Finding a wanted effective hole mass among crystals that contain phosphorus

Using PW91 in GPAW 26.7.0, I calculate the effective hole mass of one candidate at a time until one of 11 crystals that contain phosphorus reaches 0.16 mₑ, within 0.01 mₑ. The crystal structures used here had already been relaxed with PBEsol.

I start from the band gap of each candidate, known from earlier calculations:

```
candidate      structure  band gap (eV)
Al4Ga2Sb3AsP2         Pm          0.400
GaB3P4              Amm2          0.396
AlGaInP3            Imm2          1.512
Al4Ga2Sb3P3           Pm          0.430
GaIn3P4            P-43m          0.826
Al3Ga2InP6            Cm          1.540
Li2TaPO6              R3          3.540
Al4Ga4As5P3           Pm          1.104
Al2In2SbP3          Amm2          0.568
Al4Ga2Sb3As2P         Pm          0.378
Al2In4As5P            Cm          0.425
```

Within crystals that contain phosphorus, the earlier data show that a larger band gap usually means a larger effective hole mass. This guides which crystal I look at next. I start with Li2TaPO6, whose effective hole mass comes out as 2.27 mₑ. To bring the value down, I go to a crystal with a smaller band gap: Al4Ga2Sb3As2P (0.378 eV). It gives 0.16 mₑ. This crystal meets the requirement, so no further candidates need to be checked.